Which of 8 crystals of space group Imm2 had a formation energy of -0.245 eV/atom, within 0.040 eV/atom? The formation energy was calculated for one candidate at a time with MS2 in VASP. Previous calculations supplied the starting point, namely the mean nearest-neighbour distance of each candidate, listed here.

| candidate | mean nearest-neighbour distance (Å) |
|---|---|
| Cd5Te2Se2S | 2.67 |
| Al3Ga2AsN4 | 1.98 |
| Hg5Te2Se2S | 2.68 |
| Al3Ga2AsP4 | 2.37 |
| Si3GeSn2 | 2.48 |
| GeSn2Pb3 | 2.80 |
| Si7GeSn2 | 2.42 |
| MgSiO3 | 1.81 |

The choice of candidates drew on a pattern seen earlier in crystals of space group Imm2: where the mean nearest-neighbour distance was larger, the formation energy was mostly higher as well. The first candidate was GeSn2Pb3, with a formation energy of 0.235 eV/atom. With the result too high, the next pick was Cd5Te2Se2S, whose mean nearest-neighbour distance was smaller at 2.67 Å. It gave -0.492 eV/atom. Fitting a straight line to the two latest results gave a mean nearest-neighbour distance of about 2.71 Å. The nearest remaining candidate, Hg5Te2Se2S with 2.68 Å, yielded -0.145 eV/atom. That was where the search stopped. Both the earlier results and the guiding rule pointed to a mean nearest-neighbour distance between 2.67 Å and 2.68 Å, but none of the remaining candidates sat in that window. Hg5Te2Se2S had come closest, at -0.145 eV/atom.